Biaxial strain in the (0001) plane as a handle on the mean nearest-neighbour distance of SiPbN2 (P3m1)

For SiPbN2 (P3m1), we want the biaxial strain in the (0001) plane that gives a mean nearest-neighbour distance of 1.8744 Å within 0.0006 Å. Calculations with r2SCAN+rVV10 in the unnamed code settle this. We can run the calculations at -1, -0.5, 0, +0.5 and +1 %, and at no other settings.

The first run, at 0 %, gives 1.8789 Å. Because stretching a crystal usually moves its atoms apart, a value that is too high calls for -1 % next. This run gives 1.8727 Å.

From the last two runs, a linear estimate places the target at about -0.73 %. At -0.5 %, the nearest available setting, we obtain 1.8757 Å. Neither -1 % nor -0.5 % gives a result within the tolerance, although the target of 1.8744 Å lies between them and no setting lies between the two. Of these, -0.5 % is closest, with 1.8757 Å. Drawing a straight line between the two results, the target would be reached at about -0.72 %.